I searched for the biaxial strain in the (001) plane that gave GaAs (zinc blende) a mean nearest-neighbour distance of 2.440 Å within 0.002 Å, calculating each setting with r2SCAN in the unnamed code. The set of settings open to calculation was -1.5, 0, +1.5 and +3 %, and nothing else.

Starting at 0 %, I got 2.454 Å. Since stretching a crystal usually moves its atoms apart and the current value was too high, the next run went to −1.5 %. That run gave 2.440 Å. That matched the target of 2.440 Å within the tolerance, so I stopped.